## Finding the biaxial strain in the (001) plane at which WS3 (ReO3 type) reaches a target mean nearest-neighbour distance

The question is which biaxial strain in the (001) plane gives WS3 (ReO3 type) a mean nearest-neighbour distance of 2.3333 Å, with a tolerance of 0.0010 Å. SevenNet-0 calculations in SevenNet settle it. Only the settings 0, +1.5, +3 and +4.5 % are available for calculation, and no values in between can be run.

A first run at 0 % yields 2.3302 Å. It is known that stretching a crystal usually moves its atoms apart. Because the current value is too low, the next run used +3 % and obtained 2.3439 Å. Since the target falls between the results at 0 % and +3 %, the next run is at +1.5 %, between them. It gives 2.3358 Å. Between the adjacent settings 0 % and +1.5 % the result crosses 2.3333 Å, but neither lands within the tolerance, so no available setting fits. The nearest result is 2.3358 Å, from +1.5 %. A straight line through both results meets the target at roughly +0.8 %.